To find the biaxial strain in the (001) plane at which Si2GeSnO8 (P2/m) attains a band gap of 2.374 eV, within 0.020 eV, we performed a series of PBEsol calculations with VASP 6.6.1. Since runs are possible only at -0.75, 0, +0.75 and +1.5 %, the answer is restricted to these values.

Starting at 0 %, we obtain 2.418 eV. As this exceeds the target and the direction of the dependence was not yet known, we made a second run at +0.75 % and obtained 2.322 eV. No available setting reached the target of 2.374 eV within the tolerance. Although it lies between the results for the adjacent settings 0 % and +0.75 %, both miss it, with 0 % coming closest at 2.418 eV. A straight line between the two results would reach the target at about +0.34 %.